The search covers 12 crystals of space group P-43m. Target: a maximum zone-centre phonon frequency without LO shift of 480 cm⁻¹, within 20 cm⁻¹. Each run is one r2SCAN calculation in GPAW 26.7.0 for one candidate.

Each candidate's bulk modulus has been calculated before. The values are listed below.

| candidate | bulk modulus (GPa) |
|---|---|
| Si3Ge5 | 81.4 |
| Al4As3P | 79.8 |
| Si5Ge3 | 87.4 |
| In4SbP3 | 61.3 |
| Si7Sn | 86.3 |
| Zn4TeSe3 | 60.9 |
| Ge5C3 | 139.5 |
| Ga3InAs4 | 70.7 |
| SiGe7 | 75.2 |
| Si3As4 | 66.1 |
| Hg4TeSe3 | 46.9 |
| SnC7 | 278.6 |

Among crystals of space group P-43m, earlier results link bulk modulus and maximum zone-centre phonon frequency without LO shift: those with a higher bulk modulus mostly have a higher maximum zone-centre phonon frequency without LO shift. This helps us pick. First candidate: In4SbP3. Result: 303 cm⁻¹. The result is below the target. Next: a crystal with a higher bulk modulus, namely Si5Ge3 (87.4 GPa). Result: 473 cm⁻¹. Done. Si5Ge3 has 473 cm⁻¹, close enough to 480 cm⁻¹. In total: two runs.